Candidates are 11 crystals that contain aluminium. Want effective electron mass at 0.66 mₑ, within 0.03 mₑ. PW91 in FLEUR MaX-R8.1, one at a time. Crystal structures: relaxed with PBEsol first. The values here were calculated on those. Known from earlier runs: the band gap of each candidate. See the table.

```
candidate	structure	band gap (eV)
AlGa2As3	I-4m2	0.8
NbAlO4	P2/c	3.3
Sc2Al2InN5	Immm	1.4
YScAl2O6	Fm-3m	1.8
InAlSb2	P3m1	0.4
ScAl2N3	I-4m2	2.5
AlF3	ReO3 type	7.7
InAlN2	P-4m2	1.2
MgAl2C2	P-3m1	1.8
Al3As2P	P3m1	1.4
YAlO3	Imma	4.4
```

We pick using a trend seen before in crystals that contain aluminium. Those with a larger band gap mostly have a larger effective electron mass. The trend is not assumed beyond crystals that contain aluminium. Run 1 is InAlSb2. Its effective electron mass comes out at 0.04 mₑ. This is below the target, so a crystal with a larger band gap is next: YAlO3, with 4.4 eV. It gives 0.80 mₑ. Linear estimate: band gap near 3.7 eV. Nearest remaining candidate is NbAlO4, at 3.3 eV. Got 1.39 mₑ. NbAlO4 does not follow the rule. Other factors besides band gap matter. Going on. Over target, so smaller band gap next. Candidate AlGa2As3, band gap 0.8 eV. Result: 0.06 mₑ. Too low a result points to a larger band gap, and YScAl2O6, at 1.8 eV, is calculated next, yielding 0.66 mₑ. This is the one. We stop here.